### Locating the biaxial strain in the (001) plane at which Sr2MnO3 (C2/c) attains a given density

Calculations with PBEsol in VASP are used to locate the biaxial strain in the (001) plane at which the density of Sr2MnO3 (C2/c) reaches 4.943 g/cm³ to within 0.010 g/cm³. Runs are limited to -2, -1, 0, +1 and +2 %, and no intermediate settings are available.

We begin at 0 %, which gives 5.059 g/cm³. Physically, stretching a crystal usually lowers its density. As the value so far is too high, the next run was made with +1 %, which yields 5.001 g/cm³. A linear estimate from the last two results places the target near +2.0 %. We therefore run at +2 %, the closest available setting, and obtain 4.943 g/cm³. This agrees with the target of 4.943 g/cm³ within the tolerance, and the search ends after three runs.

The table below gives the complete set of runs described here, in chronological order.

```
strain (%),density (g/cm³)
0,5.059
1,5.001
2,4.943
```